A target minimum direct gap among crystals that contain antimony

The question here is which of 9 crystals that contain antimony has a minimum direct gap of 0.25 eV, within 0.02 eV. The minimum direct gap is calculated for one candidate at a time with PBE+D3 in VASP 6.6.1. Structural relaxation was carried out earlier with PBE+D3(BJ), and the relaxed structures served as input for these calculations.

Already known for every candidate, the mean atomic mass is given in the following table.

\begin{tabular}{lrr}
\hline
candidate & structure & mean atomic mass (u) \\
\hline
InSb3Se6 & R3m & 95.39 \\
BiSbS3 & C2/m & 85.38 \\
BiSbTe2Se & R3m & 132.98 \\
Sb2Te2Se & R3m & 115.54 \\
Sb2As2Te5Se & Pm & 111.03 \\
Sb2Se3 & Pnma & 96.09 \\
BiSbS3 & Cm & 85.38 \\
Sb4Te3S3 & Cm & 96.60 \\
InSb3S6 & R3m & 67.25 \\
\hline
\end{tabular}

In earlier results for crystals that contain antimony, crystals whose mean atomic mass is higher mostly have a minimum direct gap that is smaller, which serves as a guide for the selection. The search starts with BiSbS3 (C2/m), and the calculation gives 0.57 eV. With the last result too high, Sb2As2Te5Se is chosen next for its higher mean atomic mass of 111.03 u. Its calculation gives 0.26 eV. Since the result lies within the tolerance around the target of 0.25 eV, this crystal is the one sought, and the search is complete.